## Locating a target band gap among crystals of space group I4/mmm that contain oxygen

Using mBJ in VASP, candidates from 9 crystals of space group I4/mmm that contain oxygen are calculated one after another to find a band gap of 1.2 eV, within 0.1 eV. All calculations start from structures previously relaxed with PBEsol.

Already known for all candidates, the mean atomic mass is listed below.

```
candidate      mean atomic mass (u)
Mg2ZnO3                        27.0
KAgO                           54.3
CsAgO                          85.6
Ca4Ti2SiGeO12                  27.4
Li2Ag2I2O                      71.3
Mg3Zn2O5                       28.4
SrLi2Ta2O7                     47.9
Bi2SeO2                       105.8
Hf2N2O                         80.2
```

In earlier results for crystals of space group I4/mmm that contain oxygen, the band gap is mostly smaller where the mean atomic mass is higher. This is used to choose the next candidate. For Mg3Zn2O5, the first candidate, the band gap comes out as 4.0 eV. Since the result is above the target, the next candidate has a higher mean atomic mass. The choice is Bi2SeO2 (105.8 u), which gives 1.2 eV. This crystal is the one the search was looking for, found after two runs.